**Search among crystals that contain gallium for a given shear modulus**

Of 14 crystals that contain gallium, one with a shear modulus of 86.11 GPa, within 3.00 GPa, is sought. Each candidate is calculated in turn with PET-MAD-S 1.6 in UPET. Earlier calculations give the following values of mean nearest-neighbour distance for the candidates.

```
candidate	structure	mean nearest-neighbour distance (Å)
Ga2TeSe2	I4_1md	2.4563
Al3GaB2N6	P31m	1.7045
GaAs	zinc blende	2.4565
Al2GaPN2	Cm	1.9864
Sc4AlGa2BN8	P1	1.8703
Al2GaAuSb4	Cm	2.6639
AlGa5As4P2	Pmm2	2.4152
GaInAsN	Pmc2_1	2.1478
Ga2In3As2P3	Imm2	2.4564
Al3Ga2As3N2	R3m	2.1526
Ga6InSb7	R3m	2.6662
Ta3V3GaGe	R3	2.5414
GaIn3Sb2As2	Cm	2.6008
AlGaIn2P4	Pm	2.4120
```

Earlier results for crystals that contain gallium show that those with a larger mean nearest-neighbour distance mostly have a lower shear modulus. This guides the choice among the candidates.

1. For Al2GaAuSb4, the first candidate, the shear modulus is 16.53 GPa.
2. Below the target, so the choice moves to a smaller mean nearest-neighbour distance. GaInAsN (2.1478 Å) gives 38.65 GPa.
3. Since the last result is too low, the next candidate has a smaller mean nearest-neighbour distance: Al3GaB2N6, at 1.7045 Å, giving 151.12 GPa.
4. The linear estimate for the mean nearest-neighbour distance is about 1.9607 Å, and of the remaining candidates Al2GaPN2 comes nearest, with 1.9864 Å. It gives 87.37 GPa.

This meets the target of 86.11 GPa, so the search ends with this crystal.